We are given 14 crystals of three elements. We look for one whose minimum direct gap equals 6.03 eV to within 0.20 eV. Each candidate is calculated separately with PBE0@PBE in GPAW 26.7.0. The crystal structures were relaxed beforehand with PBEsol.

The mean atomic mass of each candidate is already known. It is listed below.

| candidate | structure | mean atomic mass (u) |
|---|---|---|
| SiGe5N8 | F-43m | 35.95 |
| Na3NbO8 | I-42m | 24.16 |
| Zn5PbS6 | P3m1 | 60.54 |
| Si3GeO8 | C2/m | 23.74 |
| MgSiS3 | R-3 | 29.71 |
| WTeO6 | R-3 | 50.93 |
| HfGeO4 | Pc | 52.52 |
| CsPbI3 | Pnma | 144.16 |
| GeC3O8 | C2 | 19.72 |
| LiMgBi | half-Heusler | 80.08 |
| AgAuI2 | R3m | 139.66 |
| BaMg2Sb2 | P-3m1 | 85.89 |
| ZrSiO4 | I-4m2 | 30.55 |
| Si7SnC8 | P3m1 | 25.71 |

Among crystals of three elements, a higher mean atomic mass mostly goes with a smaller minimum direct gap. This is known from earlier results. It helps us choose the next candidate. The first candidate is LiMgBi. Its minimum direct gap comes out as 1.76 eV. This is too low. So we choose a crystal with a lower mean atomic mass: GeC3O8, with 19.72 u. It gives 7.15 eV. From the last two points, a straight line predicts a mean atomic mass of roughly 32.26 u. The nearest remaining crystal is ZrSiO4, with 30.55 u. It yields 6.01 eV. The tolerance is met. We have found the crystal after three runs.